**Effect of pressure on the change in volume per atom of CuPd (CsCl type)**

Target: a change in volume per atom of -6.3 % for CuPd (CsCl type), within 0.2 %. Setting varied: pressure. Method: LDA in SIESTA. The data set covers 4, 8, 12 and 16 GPa and no other settings.

The search begins at 4 GPa, with a result of -1.8 %. At the end setting of the first run, the value was too high. So the search can only move one way. 8 GPa comes next, with a result of -3.5 %. Drawing a straight line through the last two results puts the target near 14.6 GPa. The closest setting we can use is 16 GPa. The result is -6.4 %. The result is within the tolerance, so no further run is needed.